Reaching a chosen minimum direct gap in GaN (zinc blende) by adjusting strain along [001] under uniaxial stress

For GaN (zinc blende), we search for the strain along [001] under uniaxial stress that yields a minimum direct gap of 1.45 eV, allowing a deviation of 0.01 eV. Each trial is a calculation with LDA in FLEUR. Before these calculations, the crystal structures had been relaxed with a different method, namely PBE. Runs can be made at 0, +0.75, +1.5 and +2.25 %, but not at values in between or beyond these.

The search opens with a run at 0 %, and the result is 1.55 eV.

With the first setting at the end of the range giving a value that is too high, there is only one direction left in which to look. The search therefore continues with +1.5 %, which yields 1.49 eV.

A straight line through the last two runs reaches the target at about +2.50 %. The nearest available setting is +2.25 %, and there the result is 1.45 eV.

The result is close enough to the target value of 1.45 eV to fall within the tolerance, and the search is complete after three runs.